**Finding the thickness of a film with (110) faces that gives HgTe (zinc blende) the band gap we want**

Our goal here is a band gap of 0.803 eV for HgTe (zinc blende), within 0.020 eV. We vary the thickness of a film with (110) faces and calculate each setting with PBEsol in GPAW 26.7.0 with local orbitals. Here the calculations cover 6.9, 9.2, 11.5 and 13.8 Å and no other settings.

The first run, at 11.5 Å, gives 0.427 eV. We need a higher value but can't tell the direction from one run, so we check 13.8 Å. It gives 0.321 eV. We move away from the target with that step. So we turn around and try 9.2 Å, which gives 0.683 eV. Good direction, too short a step. We go further, to 6.9 Å, and get 0.810 eV. Close enough: the result sits within the tolerance, so the search ends here.